**Finding a crystal with a chosen work function among single layers**

We calculate the work function of 15 single layers one by one with r2SCAN in the unnamed plane-wave code until one reaches 5.39 eV within 0.06 eV. The following table shows the mean nearest-neighbour distance of each candidate, taken from earlier calculations.

```
candidate	mean nearest-neighbour distance (Å)
CoPd5Br2	2.68
Ta4MoS10	2.45
HfSn2Te3SeS2	2.66
Zr4Te3SeS4	2.66
AlPd5I2	2.69
TiNbS4	2.46
TaNbS4	2.47
Ta2PdTe5	2.73
ZrHfTe2SeS	2.70
TiTe2	2.78
TaNb3S8	2.46
NbMoSe4	2.55
ZrVS4	2.43
ZrWS4	2.46
TaMo3Se8	2.54
```

For single layers, earlier results link a larger mean nearest-neighbour distance to a mostly smaller work function, and the search relies on this link.

We calculate TaNbS4 first and obtain 6.15 eV. This is too high, so we turn to a crystal with a larger mean nearest-neighbour distance: HfSn2Te3SeS2, with 2.66 Å, which gives 5.58 eV. Drawing a straight line through the two latest results, we expect the target at a mean nearest-neighbour distance of about 2.72 Å. We take Ta2PdTe5, at 2.73 Å the closest left, and obtain 4.76 eV. A linear estimate from the last two results places the target near a mean nearest-neighbour distance of 2.68 Å. The nearest remaining candidate is CoPd5Br2 (2.68 Å), which yields 5.42 eV. This crystal meets the target of 5.39 eV, and the search stops.